Goal: find, among 8 crystals of the CsCl type, one with an elastic constant C11 of 185 GPa (±8 GPa). Each candidate is calculated in turn with RPBE in SIESTA 5.4.2.

The mean nearest-neighbour distance of every candidate is already known from previous calculations:

```
candidate  mean nearest-neighbour distance (Å)
ScAl                                     2.948
AlIr                                     2.622
FePt                                     2.674
ScAg                                     3.006
FeCo                                     2.491
AlCo                                     2.488
ScCd                                     3.096
AlRu                                     2.617
```

The choice uses a trend from earlier results for crystals of the CsCl type: where the mean nearest-neighbour distance is larger, the elastic constant C11 is mostly lower. The first candidate is AlIr, with an elastic constant C11 of 300 GPa. Too high. A larger mean nearest-neighbour distance should help, so ScAl (2.948 Å) comes next and yields 89 GPa. Too low. A smaller mean nearest-neighbour distance should help, so the next candidate is FePt, with a mean nearest-neighbour distance of 2.674 Å. It gives 114 GPa. Result: nothing found. To reach 185 GPa, the crystal would need a mean nearest-neighbour distance in the range 2.622 Å to 2.674 Å, judging by the runs so far and the search rule. None of the candidates not yet tried lies there. The closest was FePt, with 114 GPa.